Search over biaxial strain in the (100) plane for WSi2 (I4/mmm). Goal: density 9.965 g/cm³ ± 0.010 g/cm³. Each run uses MACE-MPA-0 in MACE 0.3.16. Runs are available only at -1.5, -1, -0.5 and 0 %.

Starting at 0 %, the calculation gives 9.833 g/cm³. The value is too low. Since stretching a crystal usually lowers its density, the next setting is -0.5 %, which gives 9.896 g/cm³.

The last two runs, joined by a straight line, put the target near -1.05 %. The run at -1 %, the closest setting available, gives 9.961 g/cm³. The target was 9.965 g/cm³. This result is within tolerance, and the search stops here.